The question considered here is which of 13 crystals of space group C2/c has a band gap of 5.05 eV, within 0.20 eV. The band gap is calculated for one candidate at a time with r2SCAN in VASP. The table below gives, for each candidate, the mean nearest-neighbour distance obtained in earlier calculations.

```
candidate  mean nearest-neighbour distance (Å)
Li7NbAs4                                  2.55
SrCa2Te3                                  3.21
K2Bi4S7                                   2.65
NaMgAlO3                                  1.88
Ge2SnO6                                   1.77
Li2TiO3                                   1.98
Ag3AsS3                                   2.36
Sc2Ge2O7                                  1.81
Co4B3                                     1.95
HfNb3N4                                   2.21
Al2SiO5                                   1.78
Ta2VC3                                    2.14
NaFeSn2O6                                 2.02
```

Earlier results for crystals of space group C2/c show that those with a larger mean nearest-neighbour distance mostly have a smaller band gap. This guides the choice of candidates.

The first calculation concerns SrCa2Te3, and the result is 2.02 eV. This is too low, so a crystal with a smaller mean nearest-neighbour distance is taken next: Li7NbAs4, whose mean nearest-neighbour distance is 2.55 Å. It gives 1.67 eV. The calculation for Li7NbAs4 does not follow the rule of thumb, as the result moves away from the target. Other factors besides the mean nearest-neighbour distance are evidently involved, and further candidates are considered. Since the value is too low, Sc2Ge2O7 is calculated next, its mean nearest-neighbour distance (1.81 Å) being smaller. The result is 5.05 eV. This value agrees with the target of 5.05 eV within the tolerance, so this crystal is the one sought.